**The search for a given longitudinal speed of sound among crystals of space group Fm-3m**

The question considered here is which of 8 crystals of space group Fm-3m reaches a longitudinal speed of sound of 2.1 km/s to within 0.2 km/s. Calculations in VASP 6.6.1 with PBE address it, candidate by candidate.

For each candidate, the volume per atom has been determined in previous calculations, as summarised in the table below.

| candidate | volume per atom (Å³) |
|---|---|
| Cs2ReCl6 | 33.1 |
| Ba2TiPbO6 | 14.6 |
| Cs2PbF6 | 23.7 |
| Ba2ZrPbO6 | 15.7 |
| Rb2TaNbO6 | 13.5 |
| AlMo3 | 15.5 |
| Li6MnCl8 | 18.5 |
| Ba2HfPbO6 | 15.5 |

In selecting candidates, use is made of the observation, based on earlier results for crystals of space group Fm-3m, that a larger volume per atom is mostly associated with a lower longitudinal speed of sound. For Ba2TiPbO6, the first crystal considered, the longitudinal speed of sound comes out as 5.7 km/s. Since the result exceeds the target, the next candidate is chosen with a larger volume per atom. This is Cs2PbF6, with a volume per atom of 23.7 Å³, and its calculation yields 2.0 km/s. For Cs2PbF6, the result of 2.0 km/s meets the target of 2.1 km/s, so the search concludes after two runs.